The pressure that gives InBi3S6 (R3m) a chosen volume per atom

The target is a volume per atom of 23.050 Å³ for InBi3S6 (R3m), within 0.030 Å³. The setting to vary is pressure. Each run uses LDA in SIESTA. The settings at which a calculation may be performed are restricted to 0, 0.5, 1 and 1.5 GPa.

A first calculation at 1 GPa gives 23.266 Å³.

So far the result was too high. It is known that pressure lowers the volume per atom. That pointed to 1.5 GPa as the next setting. The run gave 23.064 Å³.

The run at 1.5 GPa gives 23.064 Å³. This meets the target of 23.050 Å³. The search took two runs.